# A search over crystals that contain tellurium for a chosen density

We search 10 crystals that contain tellurium for a density of 6.3 g/cm³, allowing a deviation of 0.1 g/cm³. The calculations, one candidate at a time, use optB88-vdW in SIESTA.

The following table shows the known mean atomic mass of all candidates.

```
candidate            mean atomic mass (u)
Ga4Te2SeS (P3m1)                       81
In2Te3 (R-3m)                         122
Ba2TeS (P4/mmm)                       109
Zn2GaCuTe4 (I-42m)                     97
Ge2SbAsTe5 (P3m1)                     109
NbWTe4 (P-6m2)                        131
W2Sn2Te7Se (Pm)                       131
Zr3Te2Se4 (P3m1)                       94
K2Te (antifluorite)                    69
MoTeS (R3m)                            85
```

We can guide the search with a trend seen in earlier results for crystals that contain tellurium: where the mean atomic mass is higher, the density is mostly higher as well.

Our first choice is Ge2SbAsTe5. Its density is 5.9 g/cm³. Since we are below the target, the next candidate should have a higher mean atomic mass. We choose In2Te3, whose mean atomic mass is 122 u, and get 6.3 g/cm³. This is the crystal we wanted, found after two runs.